The formation energy of crystals that contain chromium: a targeted search

The question addressed here is which of 14 crystals that contain chromium has a formation energy of -1.9096 eV/atom, within 0.0600 eV/atom. The formation energy is calculated with PBEsol in Quantum ESPRESSO, one candidate at a time. The following table lists the mean nearest-neighbour distance of the candidates, taken from earlier calculations.

<table>
<tr><th>candidate</th><th>structure</th><th>mean nearest-neighbour distance (Å)</th></tr>
<tr><td>CrNiF4</td><td>Cmmm</td><td>1.9710</td></tr>
<tr><td>La2NbCrGe6</td><td>P-3m1</td><td>2.6253</td></tr>
<tr><td>Ta2CrCN2</td><td>P-6m2</td><td>2.1403</td></tr>
<tr><td>CaCrSe4</td><td>I4_1/amd</td><td>2.3192</td></tr>
<tr><td>Zr2CrN</td><td>P6_3/mmc</td><td>2.4032</td></tr>
<tr><td>CrMoN2</td><td>P6_3/mmc</td><td>2.0490</td></tr>
<tr><td>CrP2O6</td><td>P-31m</td><td>1.7580</td></tr>
<tr><td>Nb2CrCN2</td><td>Imm2</td><td>2.1054</td></tr>
<tr><td>CrMo2N3</td><td>R32</td><td>2.0674</td></tr>
<tr><td>MgCrO4</td><td>Cmcm</td><td>1.7118</td></tr>
<tr><td>Sr2VCrO6</td><td>P4/mmm</td><td>2.0465</td></tr>
<tr><td>Cr2CuAgO4</td><td>C2/m</td><td>1.9399</td></tr>
<tr><td>Cr2Al</td><td>I4/mmm</td><td>2.4337</td></tr>
<tr><td>TaCrN2</td><td>Imm2</td><td>2.1018</td></tr>
</table>

The choice is guided by earlier results for crystals that contain chromium, in which those with a larger mean nearest-neighbour distance mostly also have a higher formation energy.

A first calculation for Cr2CuAgO4 yields -1.3760 eV/atom. With the value too high, CrP2O6 is chosen next for its smaller mean nearest-neighbour distance of 1.7580 Å. Its result is -1.9170 eV/atom. This crystal is therefore the one sought, and the search ends.